Here the question is which of 9 films that contain potassium gives an ionisation energy of 6.76 eV. A deviation of 0.10 eV is allowed. The ionisation energy is calculated candidate by candidate, using r2SCAN in the unnamed code. The structures came from an earlier relaxation. That relaxation used PBE. Each candidate's band gap comes from an earlier calculation. The table gathers these values.

```
candidate,crystal structure,film,band gap (eV)
K6Au6Ge3Se8S4(010),–,"10 Å, S at the surface",1.8
K2NaAlAs2(010),Ibam,7.6 Å,1.0
KLaHf2O6(100),Imm2,11.7 Å,4.2
K6Au6Ge3Te4Se8(010),–,"10 Å, Te at the surface",1.6
KSbO3(11-20),R-3,11.0 Å,2.8
KSbSe2(001),P2/c,6.3 Å,1.3
KBrO3(11-20),R3m,9.1 Å,4.8
K2Au2GeSe4(010),Fddd,7.0 Å,2.2
K2MgMnF6(110),C2/m,12.4 Å,3.1
```

Among films that contain potassium, a larger band gap mostly goes with a higher ionisation energy. Earlier results show this. We use it to pick the next candidate. First comes KSbO3(11-20). Its result is 6.62 eV. The result is below the target. A crystal with a larger band gap is needed. K2MgMnF6(110) has a band gap of 3.1 eV, and it gives 3.96 eV. Against the rule of thumb, K2MgMnF6(110) moved the result away from the target. The band gap is not the only factor. The search continues. To bring the value up I take KBrO3(11-20), whose band gap of 4.8 eV is larger. It yields 6.81 eV. That is close enough to 6.76 eV. So this crystal is the answer. It took three runs.